A search among films that contain tellurium for a prescribed electron affinity

Among 12 films that contain tellurium, we seek one with an electron affinity of 4.080 eV to within 0.060 eV, calculating the electron affinity with HSE03 in VASP for one candidate at a time. All structures had been optimised with PBE before the present calculations. For each candidate, the band gap is already available from earlier calculations and is reported below.

| candidate | crystal structure | film | band gap (eV) |
|---|---|---|---|
| Pb3Te2S(10-10) | P-3m1 | 11.7 Å | 0.7 |
| Li2Te(111) | – | 11 Å, Li at the surface | 3.4 |
| Sc2GeTe3Se(010) | Imm2 | 8.8 Å | 1.0 |
| Sc2GeTe4(100) | I-4m2 | 8.9 Å | 1.0 |
| Pb5TeS4(11-20) | R-3m | 8.6 Å | 1.7 |
| ZnCdTeSe(11-20) | P3m1 | 8.7 Å | 2.1 |
| Li4In2Te3(111) | – | 11 Å, In at the surface | 2.0 |
| Sc2GeTe2Se2(100) | Imm2 | 5.7 Å | 1.1 |
| InCuTe2(110) | I-42d | 8.9 Å | 1.3 |
| ScCuTe2(11-20) | P3m1 | 8.5 Å | 1.6 |
| CdHgTeSe(11-20) | – | 9 Å, Te at the surface | 1.7 |
| Li4Cu2Te3(111) | – | 11 Å, Cu at the surface | 1.8 |

The choice of candidates is guided by the observation, from earlier results for films that contain tellurium, that a larger band gap tends to coincide with a smaller electron affinity.

1. For the first candidate, ZnCdTeSe(11-20), the calculated electron affinity is 3.757 eV.
2. With the value too low, a smaller band gap is sought, and Li4Cu2Te3(111) (1.8 eV) is selected. It returns 3.663 eV.
3. With Li4Cu2Te3(111), the result diverges from the target despite the rule of thumb, suggesting that factors other than the band gap also play a role. The search goes on. Since the result lies below the target, the next candidate should have a smaller band gap. The choice is InCuTe2(110) (1.3 eV), giving 3.927 eV.
4. The result is below the target, so Sc2GeTe2Se2(100), with a smaller band gap of 1.1 eV, is calculated next and gives 3.823 eV.
5. The result for Sc2GeTe2Se2(100) moved away from the target, contrary to the rule of thumb, indicating that the band gap alone does not determine the outcome. The search therefore continues. With the value too low, a smaller band gap is sought, and Pb3Te2S(10-10) (0.7 eV) is selected. It returns 4.114 eV.

This crystal thus satisfies the target, and the search ends after five runs in total.